# Search for a target Young's modulus among crystals that contain hafnium

A crystal with a Young's modulus of 241.4 GPa within 8.0 GPa is sought among 13 crystals that contain hafnium. The calculations, performed one candidate at a time, employ SevenNet-0+D3(BJ) in SevenNet. Earlier calculations provide the formation energy for every candidate, as summarised in the following table.

| candidate | structure | formation energy (eV/atom) |
|---|---|---|
| Hf5SiN8 | F-43m | −1.659 |
| BaSrHfTiO6 | Pmmm | −3.362 |
| ZrHf2TiS8 | P2/m | −1.584 |
| ZrHf3Se8 | P-42m | −1.196 |
| Ba2HfPbO6 | P4/mmm | −2.666 |
| Zr2HfSiO8 | C2/m | −3.184 |
| ZrHf4S10 | C2/m | −1.676 |
| Ba4Zr2HfPbO12 | I4/mmm | −3.013 |
| HfTiPb2O6 | Amm2 | −2.530 |
| Hf3Se2S4 | Cm | −1.588 |
| ZrHf2TiCl16 | P1 | −1.929 |
| Zr3HfSe6S2 | Pm | −1.416 |
| HfGeO4 | Pc | −2.679 |

As earlier results for crystals that contain hafnium show, candidates whose formation energy is higher usually have a Young's modulus that is lower. The search is steered by this trend.

For the first candidate, ZrHf2TiS8, the calculation yields 63.2 GPa.

The value lies below the target. The next candidate, Ba4Zr2HfPbO12, has a lower formation energy of −3.013 eV/atom and gives 209.2 GPa.

From a straight line through the last two results, a formation energy of about −3.328 eV/atom is expected to meet the target. The remaining candidate nearest to this is BaSrHfTiO6, at −3.362 eV/atom, giving 248.1 GPa.

With this result, the desired crystal has been found after three runs in total.